Calculations with r2SCAN+rVV10, carried out in VASP, are used to find the pressure that brings the lattice parameter c of TaNbN2 (Pmmn) to 6.3789 Å, within 0.0030 Å. Calculations are available only at the following settings: 0, 2.5, 5 and 10 GPa.

A first calculation at 0 GPa returns 6.3954 Å. At this point the value is too high. From physics, pressure usually shortens the lattice parameters, so 5 GPa comes next, with a result of 6.3631 Å. On a straight line through the previous two results the target falls at about 2.6 GPa. Running at 2.5 GPa, the nearest setting, gives 6.3794 Å. Here the result is close enough to 6.3789 Å to fall within the tolerance, which ends the search.

All runs are collected in the following table, in the order carried out.

\begin{tabular}{lr}
\hline
pressure (GPa) & c (Å) \\
\hline
0 & 6.3954 \\
5 & 6.3631 \\
2.5 & 6.3794 \\
\hline
\end{tabular}